Which of the crystals of space group Pm has the wanted minimum direct gap?

Among 10 crystals of space group Pm, we want one whose minimum direct gap is 3.145 eV, within 0.100 eV. The minimum direct gap comes from r2SCANh calculations in VASP, one crystal at a time. We did not relax the structures with the same method. The relaxation was done before, with r2SCAN. Each candidate has a known mean atomic mass. You find it in the following table.

| candidate | mean atomic mass (u) |
|---|---|
| Ta3VO10 | 53.8 |
| MgHg3Se4 | 117.7 |
| Y2Al3B3N8 | 25.2 |
| Al3In2B3N8 | 28.4 |
| B4PN3 | 14.5 |
| TiWO5 | 44.5 |
| Sc2Al3B3N8 | 19.7 |
| MgHg3S4 | 94.3 |
| MgHg3Te4 | 142.1 |
| Al4PN3 | 22.6 |

For crystals of space group Pm, earlier results show that a higher mean atomic mass mostly goes with a smaller minimum direct gap. We use this to pick the next candidate. Candidate 1 is MgHg3Te4. We get a minimum direct gap of 0.679 eV. The result is too low. Next comes a crystal with a lower mean atomic mass. We take Al3In2B3N8 (28.4 u) and get 3.108 eV. This is the crystal we were looking for.